I searched 10 crystals of space group C2 for one with a minimum direct gap of 4.151 eV, allowing 0.090 eV either way. The minimum direct gap of each candidate came from a separate mBJ calculation in VASP. The crystal structures themselves had been relaxed beforehand with a different method, r2SCAN.

The table below gives the mean atomic mass of each candidate, which was known in advance.

```
candidate	mean atomic mass (u)
AlInCdTe2S2	81.93
Cu2B2SeS3	40.48
CaAlInTe2S2	71.60
ZnGe2SnO7	40.12
TiWO5	44.53
WSnO5	54.65
AlGaCu2Se2S2	55.73
TiC3O8	17.66
MgGe2SnO7	36.39
K2GePbO4	52.75
```

Earlier results for crystals of space group C2 show that those with a higher mean atomic mass mostly have a smaller minimum direct gap. That gives a sensible way to choose which candidate to try.

I started with WSnO5, which gives 3.477 eV.

The result is below the target. I therefore moved to a crystal with a lower mean atomic mass, namely TiWO5 (44.53 u), which gives 3.174 eV.

This time the rule of thumb failed: TiWO5 ended up further from the target. Clearly there is more to it than the mean atomic mass, but the search continues. Since the value falls short, the next candidate is MgGe2SnO7, whose mean atomic mass of 36.39 u is lower. The result is 4.748 eV.

Drawing a straight line through the last two points, the target should lie near a mean atomic mass of 39.48 u. The closest remaining candidate is ZnGe2SnO7 at 40.12 u, which gives 4.198 eV.

This is close enough to the target of 4.151 eV, so the search ends here, after four runs.